Here is the search for a volume per atom of 16.5 Å³, within 0.5 Å³, among 13 crystals that contain chromium. The volume per atom was calculated for one candidate at a time, with PET-OMat-S in UPET. Here are the candidates with their mean atomic mass, which we already know:

| candidate | structure | mean atomic mass (u) |
|---|---|---|
| NbCrN2 | Pmm2 | 43 |
| Cr3In2 | R-3m | 77 |
| HfTiCrN3 | I4mm | 53 |
| Li2Cr3SO8 | R-3m | 24 |
| CrAgTe2 | R3m | 104 |
| CrCo2CuO4 | C2/m | 37 |
| CrFeB | Fmmm | 40 |
| TiCrCN | Pmmm | 31 |
| TiCrSb2 | P-3m1 | 86 |
| Cr3Fe3Ge2 | Amm2 | 59 |
| Cr12CdHgGe2 | Fm-3 | 68 |
| ScCr2CuS4 | P4/mmm | 43 |
| Ti3Cr2N5 | C2/m | 32 |

I chose candidates with one trend in mind: in earlier results for crystals that contain chromium, those with a higher mean atomic mass tend to have a larger volume per atom.

1. I started with CrFeB, which came out at 9.1 Å³.
2. With the result too low, I turned to Cr3In2, which has a higher mean atomic mass (77 u), and obtained 16.4 Å³.

So this is the crystal in question, and the search ended after two runs.